Calculations with LDA in CP2K 2026.2 are used to find the number of layers that brings the ionisation energy of ZnCd3Se4 (I-42m) to 5.974 eV within 0.020 eV. Prior to these calculations, all structures were relaxed with PBE+D3(BJ). Only the following settings can be evaluated: 1, 2, 3 and 5 layers.

The starting point is 3 layers. The result there is 5.890 eV. The result lies below the target. To establish the direction, a second run is carried out at 5 layers, which yields 5.842 eV. The previous change moved away from the target. A run on the other side, at 2 layers, gives 5.965 eV. The result agrees with the target of 5.974 eV within the tolerance, so no further runs are needed.